This section searches 13 crystals that contain oxygen for one with a longitudinal speed of sound of 4.799 km/s, to within 0.100 km/s. Candidates are calculated one at a time with PBEsol in the unnamed plane-wave code. The known values of the mean atomic mass for the candidates are collected in the following table.

```
candidate  structure  mean atomic mass (u)
Ba2TiSnO6      Fm-3m                    54
Lu2ScAlO6       C2/m                    52
ZnCdO2            Cm                    52
ZnCd2O3       Cmc2_1                    56
ZnCd5O6         P31m                    60
Mg2ZnCdO4       P3m1                    36
SnSiO4         F-43m                    35
La2ScInO6     P2_1/c                    53
In2Ag2S3O         Pm                    70
ScAlIn2O6       C2/m                    40
Ba2CeRuO6      Fm-3m                    61
LuWO4           Cmmm                    70
Zn2CdO3       Cmc2_1                    49
```

The choice was guided by a trend seen in earlier results for crystals that contain oxygen, namely that a higher mean atomic mass mostly comes with a lower longitudinal speed of sound.

The first calculation is made for Mg2ZnCdO4 and gives 5.849 km/s. Since the result lies above the target, the next candidate should have a higher mean atomic mass. This is Zn2CdO3, with 49 u, and its calculation gives 5.269 km/s. A linear estimate from the two most recent results places the target near a mean atomic mass of 60 u. Among the crystals left, ZnCd5O6, with 60 u, is closest and yields 4.549 km/s. The last two results define a straight line that reaches the target at a mean atomic mass of about 56 u. Of the candidates not yet calculated, ZnCd2O3 (56 u) is closest, and its result is 4.754 km/s. With this result the search is complete: this crystal is the one that was looked for, and it took four runs to find it.